Using PBEsol in GPAW with local orbitals, we calculate the effective electron mass of one candidate at a time, looking among 10 crystals that contain zinc for one that gives 0.14 mₑ within 0.01 mₑ. The geometry of each crystal comes from an earlier relaxation with r2SCAN, a separate method.

The following table collects the band gap of each candidate from earlier calculations.

| candidate | structure | band gap (eV) |
|---|---|---|
| ZnCd2Te2Se | Imm2 | 0.5 |
| Mg2Zn2SeS3 | Pmm2 | 2.1 |
| ZnS | P6_3mc | 2.0 |
| Zn4SeS3 | Pmm2 | 1.7 |
| Zn5Te4Se | Cm | 1.0 |
| MgZnHgS3 | P3m1 | 0.8 |
| Zn2Cd2Se3S | Pm | 0.8 |
| MgZn3SeS3 | Pm | 1.9 |
| Mg3ZnSeS3 | Pmm2 | 2.5 |
| ZnHgS2 | Cm | 0.4 |

A useful pattern from earlier results: among crystals that contain zinc, a larger band gap mostly comes with a larger effective electron mass. We will use this as a guide.

To begin, we take Zn2Cd2Se3S, which gives 0.08 mₑ.

Since the value falls short, we look for a larger band gap. MgZn3SeS3 has 1.9 eV, and its result is 0.17 mₑ.

If the band gap and the result were linked by a straight line, the target would sit at about 1.5 eV. We choose Zn4SeS3, whose band gap of 1.7 eV is closest, and get 0.14 mₑ.

We are now close enough to the target of 0.14 mₑ, and this crystal is the one we wanted.